In this section I look for the biaxial strain in the (001) plane that brings the maximum atomic spin moment of KNaCo4Se4 (C2/m) to 1.004 μB, within 0.005 μB, with calculations done in VASP at the PBE level. Only the settings -1.5, -0.75, 0, +0.75 and +1.5 % were available for the runs.

Starting at 0 %, the calculation returns 0.950 μB.
Because the value is too low and the direction is not yet known, the next run was made at -1.5 %, and it gives 0.900 μB.
The last two runs give a straight line that meets the target at roughly +1.62 %, and the run at the closest available setting, +1.5 %, gives 1.001 μB.
This value is sufficiently close to the target, and so no further runs were needed.